## Finding the pressure that gives GeSn3O4 (Cm) a set lattice parameter a

At which pressure does the lattice parameter a of GeSn3O4 (Cm) come to 4.933 Å, within 0.010 Å? We find out with rVV10 in the unnamed code. Only a fixed set of settings is available: 0, 1, 2 and 3 GPa.

Run one uses 0 GPa and yields 5.163 Å. Our current result is too high. Because pressure usually shortens the lattice parameters, we choose 2 GPa next. That run gives 4.969 Å.

The change helps, but too little. The next run goes further, to 3 GPa, and yields 4.928 Å. This meets the target of 4.933 Å. The search ends. The runs bracket the target. Interpolation places exactly 4.933 Å near 2.88 GPa.